## Finding a given band gap among crystals of space group I-4 that contain selenium

Which of 11 crystals of space group I-4 that contain selenium has a band gap of 1.89 eV, within 0.07 eV? The band gap is calculated with LDA in SIESTA 5.4.2, one candidate at a time. The crystal structures were relaxed beforehand with r2SCAN.

The following table gives the mean atomic mass, known in advance, for all candidates:

\begin{tabular}{lr}
\hline
candidate & mean atomic mass (u) \\
\hline
Cu2ZnSnSe4 & 78.38 \\
Al2CdSe4 & 68.89 \\
Ga2CdSe4 & 81.11 \\
MgAg2GeSe4 & 78.57 \\
AlGaCdSe4 & 75.00 \\
ZnAlGaSe4 & 68.28 \\
NaIn2AgSe4 & 84.55 \\
ZnCu2PbSe4 & 89.44 \\
GaCuSiSe4 & 68.18 \\
ZnCu2GeSe4 & 72.62 \\
MgAg2SnSe4 & 84.33 \\
\hline
\end{tabular}

Earlier results for crystals of space group I-4 that contain selenium show that a higher mean atomic mass mostly goes with a smaller band gap. This guides the choice among these candidates.

Ga2CdSe4 is calculated first and gives 1.35 eV. Since the result is too low, the next choice is AlGaCdSe4, with a lower mean atomic mass of 75.00 u. The calculation gives 1.55 eV. The value falls short. A lower mean atomic mass should help, so ZnCu2GeSe4 (72.62 u) is next. It gives 0.00 eV. Contrary to the rule of thumb, ZnCu2GeSe4 moved the result away from the target. The mean atomic mass does not account for everything. More candidates follow. Since the result is too low, the next choice is ZnAlGaSe4, with a lower mean atomic mass of 68.28 u. The calculation gives 1.86 eV. This is within the tolerance. The search is complete.